Which of these 13 crystals of four elements has a Young's modulus of 158.65 GPa, within 8.00 GPa? I calculated the Young's modulus with PET-OMat-S in UPET 0.3.1, one candidate at a time.

For each candidate, the mean nearest-neighbour distance from earlier calculations is as follows.

```
candidate,structure,mean nearest-neighbour distance (Å)
YSc4InN6,Cm,2.26
AlGaIn4P6,Pm,2.47
KEuZn5Pd5,Cmm2,2.70
Al5Ga4In3As12,P1,2.50
Li2TaSbO6,R-3,1.98
Sc2Al3InN6,Cm,2.08
Pd4Pt2SiGe2,Pm,2.51
CoNiRu2Si8,R3m,2.37
CoPtRu2Si8,P2/m,2.39
LiAlC2O6,R-3,1.45
Mg3CdTe3Se,P4/mmm,2.96
Ba2Zr2Hf3O12,R-3,2.13
CoNi2PtGe4,Pm,2.38
```

In earlier results for crystals of four elements, the Young's modulus is mostly lower when the mean nearest-neighbour distance is larger. This trend guides the choice.

For Al5Ga4In3As12, the first one I calculated, the Young's modulus is 86.11 GPa.

That is too low, so next is a crystal with a smaller mean nearest-neighbour distance: Ba2Zr2Hf3O12, with 2.13 Å. It gives 159.16 GPa.

That is close enough to 158.65 GPa, so the search ends with this crystal.